### Band gap of Na2HCl (R-3m) as a function of biaxial strain in the (0001) plane

Target: a band gap of 3.976 eV ± 0.005 eV for Na2HCl (R-3m). Parameter varied: biaxial strain in the (0001) plane. Method: PBEsol, Quantum ESPRESSO. The protocol allows calculations at -2.4, -1.6, -0.8 and 0 % and at no intermediate or further settings.

The first run is made at 0 % and gives 3.875 eV. Since the result at the extreme setting was already too low, the search continues on the one remaining side with -0.8 %, which gives 3.909 eV. On a linear estimate the target lies at about -2.38 %. Of the settings available, -2.4 % is nearest. It gives 3.975 eV. This meets the target of 3.976 eV within the tolerance, and the search stops here.